Step by step: screening crystals that contain hafnium for their Debye temperature

Here we search 10 crystals that contain hafnium for one with a Debye temperature of 337 K, with a tolerance of 10 K. Each step is a MACE-MPA-0 calculation in MACE for a single candidate.

Earlier calculations give the volume per atom for every candidate, as shown in the following table.

| candidate | structure | volume per atom (Å³) |
|---|---|---|
| HfSnS4 | I-4 | 32.16 |
| BaSrHfNbO6 | Pmmm | 14.29 |
| HfTi2RuO8 | C2/m | 11.31 |
| ZrHf2TiC2N2 | P4/mmm | 11.69 |
| HfVMn | Imma | 15.21 |
| HfVCN | P4/mmm | 10.77 |
| HfTa3Al2C2 | P3m1 | 14.91 |
| BaSrHfGeO6 | F-43m | 13.07 |
| Zr2HfTaN4 | P-6m2 | 11.63 |
| ZrHfGeSnO8 | Pmmm | 12.17 |

Earlier results for crystals that contain hafnium show that those with a larger volume per atom mostly have a lower Debye temperature. We can use this to guide our choice.

1. Our first calculation is for HfSnS4, with a result of 117 K.
2. The result is below the target. Following the rule of thumb, we move to a smaller volume per atom and choose HfVMn (15.21 Å³), which gives 340 K.

This lies within the tolerance, so the search ends with this crystal.